## Mean nearest-neighbour distance of Pd3Bi2S2 (R-3m) as a function of shear strain between [0001] and [1-100]

Which shear strain between [0001] and [1-100] brings the mean nearest-neighbour distance of Pd3Bi2S2 (R-3m) to 2.478 Å, within 0.001 Å? PBEsol calculations in VASP 6.6.1 are made at several settings to find out. Runs are available only at 0, +1.2, +2.4 and +3.6 %.

At 0 %, the first result is 2.487 Å. The starting setting lay at the limit of the range, and its value exceeded the target. All remaining candidates lay on one side of it. +1.2 % was tried next and gave 2.484 Å. By a straight line through the two latest values, the target lies at about +3.6 %. At +3.6 %, the nearest setting, the result is 2.478 Å. This lies within the tolerance of the target, so the search ends.